Using HSE06+D3(BJ)-ATM in the unnamed code, we will calculate the band gap of 9 crystals of three elements one by one until we find one at 4.493 eV, allowing a deviation of 0.100 eV. Before these calculations, the crystal structures had been relaxed with PBEsol. Before starting, here is the mean atomic mass of each candidate, which is already known.

| candidate | structure | mean atomic mass (u) |
|---|---|---|
| In3Ag5O4 | Cm | 79.0 |
| AlGa5N6 | P3m1 | 38.3 |
| Si2SnO6 | C2 | 30.1 |
| MgSiN2 | P3m1 | 20.1 |
| NaSbO3 | R-3 | 38.5 |
| MgZnSe2 | R3m | 61.9 |
| Mg2Zn3Se5 | R3m | 64.0 |
| Nb2Hg2O7 | Fd-3m | 63.5 |
| CdTiO3 | R-3 | 41.7 |

Among crystals of three elements, those with a higher mean atomic mass have mostly shown a smaller band gap in earlier results. That rule guides the choice here. Starting with Si2SnO6, the calculation yields 5.235 eV. The value lies above the target. A crystal with a higher mean atomic mass is therefore next: NaSbO3, whose mean atomic mass is 38.5 u. It gives 4.546 eV. That value is close enough to the target of 4.493 eV, and this crystal is the one the search was after. It took two runs.